## ZnHg2Te3 (Imm2): adjusting the share of Te replaced by S to match a given transverse speed of sound

Let us find the share of Te replaced by S at which ZnHg2Te3 (Imm2) reaches a transverse speed of sound of 1.560 km/s, to within 0.010 km/s. We try settings one at a time, calculating each with VASP at the PBE level. Keep in mind that results can be obtained for 0, 33.3, 66.7 and 100 % only, so those are the settings we can check.

The first run, at 0 %, gives 1.496 km/s.

We began at one end of the range and got a value below the target. The search can only continue in one direction now. Trying 33.3 % gives 1.556 km/s. That is within the tolerance of the target, so no further runs are needed.